Finding a target isotopically pure lattice thermal conductivity at 300 K among crystals of space group P3m1

Among 10 crystals of space group P3m1, one with an isotopically pure lattice thermal conductivity at 300 K of 6.4 W/(m K) ± 1.0 W/(m K) is to be found. PBEsol calculations in the unnamed code are made for one candidate at a time.

From earlier calculations, the following values of Debye temperature are available for the candidates:

\begin{tabular}{lr}
\hline
candidate & elastic Debye temperature (K) \\
\hline
Al5InP6 & 458 \\
Zn3CdSeS3 & 289 \\
MgHgTe2 & 148 \\
Al2GaSbAs2 & 319 \\
Mg3Zn3Se2S4 & 300 \\
MgCd3Te2Se2 & 170 \\
MgHg2Te3 & 144 \\
B3SbAsP & 644 \\
Al3SbAsP & 368 \\
Ga5InAs6 & 304 \\
\hline
\end{tabular}

Among crystals of space group P3m1, a higher Debye temperature has mostly been found together with a higher isotopically pure lattice thermal conductivity at 300 K in earlier results. The choice of the next candidate was guided by this.

The first candidate is Ga5InAs6, for which 16.3 W/(m K) is obtained. Too high a value is found, so the search moves to a lower Debye temperature. For Zn3CdSeS3, with 289 K, 11.0 W/(m K) is obtained. Since the value is too high, a lower Debye temperature is looked for. MgCd3Te2Se2 (170 K) is chosen and gives 4.0 W/(m K). Search outcome: no match. According to the guiding rule and the values computed so far, the wanted crystal should have a Debye temperature in the range 170 K to 289 K. No candidate left untested falls within this range. The closest value, 4.0 W/(m K), was given by MgCd3Te2Se2.